Setting the pressure to obtain a target lattice parameter b for ZrTiGe2 (Pmmn)

Using UPET and PET-OMat-S, we look for the pressure at which the calculated lattice parameter b of ZrTiGe2 (Pmmn) equals 7.4163 Å, allowing a deviation of 0.0040 Å. For this task, the runs have been set up at 0, 3, 6 and 9 GPa and at no other settings.

At 0 GPa, where we start, the calculation gives 7.4941 Å. Since the value is too high and pressure usually shortens the lattice parameters, there is no need to test settings on the other side. The next run, at 3 GPa, produces 7.4652 Å. A linear estimate from the last two runs puts the target at roughly 8.1 GPa. The nearest setting available is 9 GPa, which gives 7.4145 Å. Since the value now falls within the tolerance, no further runs are needed, and the search finishes after three runs.